## Tuning the minimum direct gap of InAlN2 (P3m1) by strain along [0001] under uniaxial stress

Target: minimum direct gap of InAlN2 (P3m1) equal to 0.912 eV ± 0.010 eV, varying the strain along [0001] under uniaxial stress. Method: PBEsol, run in Quantum ESPRESSO. The set of permitted settings is restricted to -4.5, -3, -1.5 and 0 %.

The search begins at -1.5 %, where the value obtained is 1.021 eV. The value exceeds the target, and the direction of the dependence is not yet known. A second run at -3 % gives 1.119 eV. A straight line through the two most recent runs puts the target at roughly +0.2 %. The next run uses 0 %, the closest possible setting, and yields 0.910 eV. The result lies within the tolerance, so the search ends here.